The goal is an electron affinity of 4.60 eV for NbNO (I4_1md), within 0.01 eV. We vary the thickness of a film with (110) faces and calculate with PBE in VASP. Calculations are available only at 5.6, 7, 8.4 and 9.7 Å.

We start at 8.4 Å. This gives 4.53 eV. The value lies below the target. A second run, at 9.7 Å, gives 4.61 eV and shows the direction. This value is close enough to 4.60 eV. The search is complete after two runs.